**Which of the crystals that contain titanium has the wanted minimum direct gap**

One at a time, 13 crystals that contain titanium are calculated with PBE in ABINIT 10.8.3 until one has a minimum direct gap of 1.9 eV, within 0.1 eV. From earlier calculations, the candidates have the following values of formation energy.

| candidate | formation energy (eV/atom) |
|---|---|
| Li4TiS3O (Cmc2_1) | -1.5646 |
| TiNF (half-Heusler) | -1.8377 |
| HfTiSe4 (Pc) | -1.0265 |
| ZrTiO4 (P-4m2) | -3.0899 |
| Sr2TiSnO6 (I4/m) | -2.6415 |
| CaTi2PbO6 (P4mm) | -2.6979 |
| ScTiTaO6 (P4_2nm) | -3.1078 |
| Hf3TiO8 (P-43m) | -3.3245 |
| Ti2SnO6 (C222) | -2.4155 |
| HfTiPb2O6 (Fm-3m) | -2.3752 |
| CaTi2PbO6 (I-42m) | -2.6838 |
| ZrHfTi2O8 (P-1) | -3.1970 |
| ZrTiPb2O6 (P4/mmm) | -2.3161 |

Among crystals that contain titanium, a higher formation energy has mostly gone with a smaller minimum direct gap in earlier results. The search uses this as a guide, within crystals that contain titanium. First candidate: Ti2SnO6. It gives 3.5 eV. Too high. The next candidate should have a higher formation energy, so Li4TiS3O (-1.5646 eV/atom) is tried. It gives 1.9 eV. Having found the crystal that meets the target, the search stops after two runs.